## Finding the strain along [010] under uniaxial stress that gives ZrHfTi2O8 (Pm) a wanted band gap

At which strain along [010] under uniaxial stress does the band gap of ZrHfTi2O8 (Pm) reach 4.295 eV, within 0.010 eV? This is answered with HSE06+D3(BJ) calculations in the unnamed code. Structural relaxation was done first, with PBEsol, and the calculations here were run on the resulting structures. Only the following settings can be run: -0.75, 0, +0.75 and +1.5 %.

The first run, at 0 %, gives 4.388 eV. The value is above the target. With a single point the direction is not yet known, so we try -0.75 % next and get 4.489 eV. Drawing a straight line through the last two points puts the target near +0.69 %. We run at +0.75 %, the closest setting, and get 4.291 eV. That is close enough to the target 4.295 eV, and the search ends after three runs.

For reference, here are the runs described above, listed in the order they were done.

| strain (%) | band gap (eV) |
|---|---|
| 0 | 4.388 |
| -0.75 | 4.489 |
| 0.75 | 4.291 |